Among 12 films with (11-20) faces, the workflow searches for one with an electron affinity of 2.743 eV within 0.100 eV. The electron affinity is obtained from PBEsol calculations in GPAW, one candidate at a time.

Before the search begins, the band gap of each candidate is taken from earlier calculations and listed in the table that follows.

```
candidate          crystal structure             film  band gap (eV)
NaBiSeS(11-20)                   R3m            4.1 Å          2.093
CdSnBiSb(11-20)                  R3m            4.7 Å          0.562
Sn2TeSe(11-20)                  R-3m            8.7 Å          0.499
Rb4PdPtC4(11-20)               P-3m1            5.3 Å          0.850
Cs2PtC2(11-20)                 P-3m1           11.2 Å          0.974
ScAlIn2As4(11-20)               P3m1           10.6 Å          1.136
Li2S(11-20)                 P6_3/mmc            9.7 Å          3.152
Ge(11-20)                   P6_3/mmc  4.0 Å, H-capped          2.692
CdS(11-20)                  wurtzite            6.2 Å          2.011
GaIn2As3(11-20)                 P3m1            6.3 Å          0.319
MgZnCdO3(11-20)                 P3m1            6.2 Å          1.008
InBAs2(11-20)                   P3m1            7.5 Å          0.414
```

In earlier results for films with (11-20) faces, the electron affinity mostly falls as the band gap rises, so that a larger band gap goes with a smaller electron affinity. The candidates are chosen accordingly.

The search begins with GaIn2As3(11-20), which gives 4.652 eV.

To bring the value down, the next candidate should have a larger band gap. The choice is CdS(11-20), at 2.011 eV, which gives 4.078 eV.

The result is above the target. The search therefore moves to a crystal with a larger band gap, Li2S(11-20) (3.152 eV), which gives 1.863 eV.

By a straight line through the two latest results, the target lies near a band gap of 2.699 eV. So next is Ge(11-20), at 2.692 eV: 2.710 eV.

This value matches 2.743 eV within the tolerance, so this crystal is the one that was looked for.